**Al5In2Sb4AsP2 (Cm): adjusting strain along [100] under uniaxial stress to reach a set volume per atom**

At what strain along [100] under uniaxial stress does Al5In2Sb4AsP2 (Cm) have a volume per atom of 27.38 Å³, within 0.01 Å³? MACE-MPA-0 runs in MACE are used to find out. At -1, -0.5, 0, +0.5 and +1 % a run is possible, and at no other setting.

Run one: -1 %, giving 27.27 Å³. The value so far is too low. Since stretching a crystal usually gives it more volume, the next setting is -0.5 %. It gives 27.30 Å³. A straight line through the last two runs reaches the target near +0.83 %. The nearest available setting is +1 %, which gives 27.41 Å³. The last two results, joined by a straight line, point to about +0.59 %. At +0.5 %, the closest setting, the value is 27.37 Å³. Close enough to 27.38 Å³. The search stops after four runs.